# A hunt through films that contain titanium for a given density of states near the Fermi level

Among 16 films that contain titanium, we search for one with a density of states near the Fermi level of 0.85 states/eV per atom, within 0.04 states/eV per atom, calculating each candidate in turn with PBEsol in VASP 6.6.1.

Earlier work has calculated the mean nearest-neighbour distance for all candidates. The table lists them.

| candidate | crystal structure | film | mean nearest-neighbour distance (Å) |
|---|---|---|---|
| Hf3Ti2C5(010) | Immm | 9.0 Å | 2.19 |
| HfTi2N2O(110) | I4mm | 6.5 Å | 2.07 |
| ZrTi(100) | Pmmn | 7.6 Å | 2.84 |
| TiSi(010) | – | 8 Å, Ti at the surface | 2.62 |
| Ti2Ag2SiGe(100) | Pmn2_1 | 7.6 Å | 2.54 |
| TiW6(110) | C2/m | 13.0 Å | 2.64 |
| TiAl2Ni3(11-20) | P-3m1 | 8.2 Å | 2.44 |
| Ti2ZnPd(110) | P4/mmm | 6.8 Å | 2.64 |
| Ti5VC6(010) | C2/m | 13.6 Å | 2.07 |
| TiSiGe(100) | C2/m | 20.6 Å | 2.52 |
| Zr2TiNi3(010) | – | 15 Å, Ti at the surface | 2.55 |
| ZrTiN2(11-20) | R-3m | 4.7 Å | 2.10 |
| TiNbC2(10-10) | R-3m | 4.5 Å | 2.03 |
| Ti2Co3Si4(111) | – | 9 Å, Ti at the surface | 2.29 |
| ZrTi2(10-10) | P6/mmm | 16.1 Å | 2.74 |
| TiRu2W(110) | P4/mmm | 10.4 Å | 2.58 |

The search draws on a trend in earlier results for films that contain titanium. Those with a larger mean nearest-neighbour distance mostly show a higher density of states near the Fermi level. ZrTiN2(11-20) goes first, with a density of states near the Fermi level of 0.53 states/eV per atom. That is too low, so we pick a crystal with a larger mean nearest-neighbour distance: Ti2Co3Si4(111), with 2.29 Å. It gives 0.86 states/eV per atom. With that, the search finds its crystal and ends.